The aim is to find the biaxial strain in the (100) plane at which the in-plane stress of TaW3S8 (Cm) reaches 2.821 GPa, within 0.600 GPa. This is determined from LDA calculations in SIESTA. Only the following settings can be computed: -2, -1, +1 and +2 %.

The search begins at -1 %, which gives -3.183 GPa.
The last result is too low. Given that more stretching needs more tensile stress, the search moves to +1 %. This setting yields 2.978 GPa.
The value falls inside the tolerance, which ends the search.